Which of 12 crystals of space group P6_3/mmc has a density of 10.9 g/cm³, within 0.4 g/cm³? The candidates were calculated one at a time with PBE+D3(BJ) in VASP 6.6.1 to answer this.

Known values of the mean atomic mass for all candidates are collected in the following table.

\begin{tabular}{lr}
\hline
candidate & mean atomic mass (u) \\
\hline
Rb & 85.47 \\
WTe2 & 146.35 \\
Fe & 55.84 \\
SnSe2 & 92.22 \\
Rh & 102.91 \\
Ga & 69.72 \\
LiO & 11.47 \\
Sr & 87.62 \\
Re & 186.21 \\
Ag & 107.87 \\
HfB4 & 44.35 \\
Cr & 52.00 \\
\hline
\end{tabular}

Since earlier results for crystals of space group P6_3/mmc mostly pair a higher mean atomic mass with a higher density, candidates were chosen with this in mind.

Starting with Re, the calculation yields 21.1 g/cm³.

Since the result lies above the target, the next candidate has a lower mean atomic mass. It is SnSe2, at 92.22 u, and it gives 6.3 g/cm³.

A straight line through the last two results puts the target at a mean atomic mass of about 121.43 u. Of the candidates left, Ag comes nearest, at 107.87 u, and it gives 10.6 g/cm³.

This crystal meets the target within the tolerance and ends the search.